For a set of 15 crystals with the cubic perovskite structure, a candidate with a maximum zone-centre phonon frequency without LO shift of 227.6 cm⁻¹, within 20.0 cm⁻¹, was sought. The calculations were performed with Quantum ESPRESSO 7.5 and PBEsol, one candidate at a time.

For each candidate, the volume per atom obtained in earlier calculations is summarized in the table below.

```json
[
  {"candidate": "SrTaO3", "volume per atom (Å³)": 12.985},
  {"candidate": "SnPbO3", "volume per atom (Å³)": 13.508},
  {"candidate": "LiNbO3", "volume per atom (Å³)": 12.078},
  {"candidate": "KZnF3", "volume per atom (Å³)": 13.260},
  {"candidate": "RbPbBr3", "volume per atom (Å³)": 40.047},
  {"candidate": "CsZnF3", "volume per atom (Å³)": 14.796},
  {"candidate": "RbZnF3", "volume per atom (Å³)": 13.827},
  {"candidate": "LiPbF3", "volume per atom (Å³)": 11.443},
  {"candidate": "RbCdF3", "volume per atom (Å³)": 17.252},
  {"candidate": "CaWO3", "volume per atom (Å³)": 12.175},
  {"candidate": "SrTiO3", "volume per atom (Å³)": 11.797},
  {"candidate": "CsCdCl3", "volume per atom (Å³)": 28.259},
  {"candidate": "LiZnF3", "volume per atom (Å³)": 12.485},
  {"candidate": "KGeI3", "volume per atom (Å³)": 39.745},
  {"candidate": "NaZnF3", "volume per atom (Å³)": 12.740}
]
```

The choice of the next candidate was based on earlier results for crystals with the cubic perovskite structure, according to which a larger volume per atom is mostly accompanied by a lower maximum zone-centre phonon frequency without LO shift.

The first candidate was RbZnF3, for which a maximum zone-centre phonon frequency without LO shift of 375.1 cm⁻¹ was obtained. This result is too high, so a crystal with a larger volume per atom was chosen next: RbCdF3, whose volume per atom is 17.252 Å³. It gave 411.2 cm⁻¹. With RbCdF3, the result departed from the target despite the rule of thumb, so the volume per atom is evidently not decisive on its own. The search was then continued. As the value was too high, CsCdCl3 was taken next because of its larger volume per atom of 28.259 Å³. A value of 234.4 cm⁻¹ was obtained. This crystal matches the target of 227.6 cm⁻¹ within the tolerance and was accordingly taken as the result of the search.